Going through crystals of space group P3m1 to hit a chosen minimum optical phonon frequency

Which of these 9 crystals of space group P3m1 has a minimum optical phonon frequency of 10 cm⁻¹, within 2 cm⁻¹? We find out by calculating minimum optical phonon frequency for one candidate after another with PBE+D3(BJ) in CP2K. From earlier calculations we already know the mean nearest-neighbour distance for every candidate. The table lists them.

| candidate | mean nearest-neighbour distance (Å) |
|---|---|
| LaAlTe3 | 2.821 |
| In2CS | 2.290 |
| Zn2TeS | 2.414 |
| Hg2TeS | 2.637 |
| GaInN2 | 2.011 |
| ZnHgBiI | 2.799 |
| Cd2TeS | 2.615 |
| GaInP2 | 2.432 |
| GaInAs2 | 2.519 |

Earlier results for crystals of space group P3m1 show that those with a larger mean nearest-neighbour distance mostly have a lower minimum optical phonon frequency. We can use that to guide the choice.

We begin with Zn2TeS and get a minimum optical phonon frequency of 46 cm⁻¹. Too high. Next is Hg2TeS, whose mean nearest-neighbour distance is larger at 2.637 Å, and it gives 10 cm⁻¹. So this is the crystal we were looking for.